**Matching a volume per atom specification within crystals that contain lanthanum**

This memo reports a search among 11 crystals that contain lanthanum for one with a volume per atom of 16.51 Å³, to within 0.40 Å³. Candidates are calculated one after another with r2SCAN using the unnamed plane-wave code.

The mean atomic mass of every candidate is already known and is listed below.

| candidate | structure | mean atomic mass (u) |
|---|---|---|
| LaN | P6_3/mmc | 76.46 |
| LaCoO3 | R-3c | 49.17 |
| LaY3N4 | Pm-3m | 57.71 |
| La2ScInO6 | P2_1/c | 53.36 |
| La2Se3 | P-3m1 | 102.95 |
| LaCuO3 | R-3c | 50.09 |
| LaN | rock salt | 76.46 |
| La3NbO7 | Cmcm | 56.51 |
| La2O3 | P-3m1 | 65.16 |
| La2ScInO6 | C2/m | 53.36 |
| LaAlO3 | R-3c | 42.78 |

Earlier results for crystals that contain lanthanum show that those with a higher mean atomic mass mostly have a larger volume per atom. This guides the choice of candidates.

La2ScInO6 (P2_1/c) was calculated first and gives 13.70 Å³. With the result too low, the search moves to La2O3, whose mean atomic mass is 65.16 u, a higher value. It yields 16.43 Å³. Target of 16.51 Å³ met. This crystal is the one the search was after.